One candidate at a time, the bulk modulus of 12 crystals that contain phosphorus is calculated with PET-OMat-S+D3(BJ) in UPET until one lies within 2.00 GPa of 82.07 GPa. From earlier calculations, the mean nearest-neighbour distances of the candidates are as follows.

| candidate | structure | mean nearest-neighbour distance (Å) |
|---|---|---|
| CsInP2S6 | Imm2 | 2.2919 |
| GaAlP2 | R3m | 2.3579 |
| Al2AsP | Pm | 2.3889 |
| AlInP2 | P-4m2 | 2.4156 |
| Ga3In3Sb5P | P31m | 2.5887 |
| Ga4In4Sb4AsP3 | P3m1 | 2.5007 |
| Al7InSb4As2P2 | Cm | 2.4813 |
| InP | wurtzite | 2.5496 |
| Al2In3SbP4 | Cm | 2.4627 |
| Mg3P2 | P-3m1 | 2.5596 |
| Al4B3P7 | Cm | 2.0957 |
| Cd4PTe2Br | Pmm2 | 2.6255 |

Among crystals that contain phosphorus, a larger mean nearest-neighbour distance has mostly gone with a lower bulk modulus in earlier results. The choice of candidates follows this trend.

First in line is Al2In3SbP4, whose bulk modulus is 64.90 GPa. Since the result is below the target, the next candidate has a smaller mean nearest-neighbour distance. The choice is GaAlP2 (2.3579 Å), which gives 84.83 GPa. Linear estimation from the last two results suggests a mean nearest-neighbour distance of about 2.3724 Å. With 2.3889 Å, Al2AsP is the nearest candidate left. It yields 80.73 GPa. Its value matches the target of 82.07 GPa within the tolerance, so the search ends here.